### Finding the pressure that gives LaTiNO2 (Pmma) a target lattice parameter c

The aim of this search is to find the pressure at which the lattice parameter c of LaTiNO2 (Pmma) reaches 5.629 Å, within 0.007 Å. Each run is an r2SCAN calculation in VASP. Calculations are possible at 0, 5, 10 and 15 GPa. Settings in between these values are not covered.

The starting point is 15 GPa, and the result there is 5.539 Å. The current result is too low. Since pressure usually shortens the lattice parameters, the next setting is chosen on the side that corrects this, which is 10 GPa. It gives 5.579 Å. The last two results define a straight line that reaches the target at about 3.8 GPa. Since the closest setting available is 5 GPa, the next run uses it and gives 5.626 Å. This value matches 5.629 Å within the tolerance, which ends the search.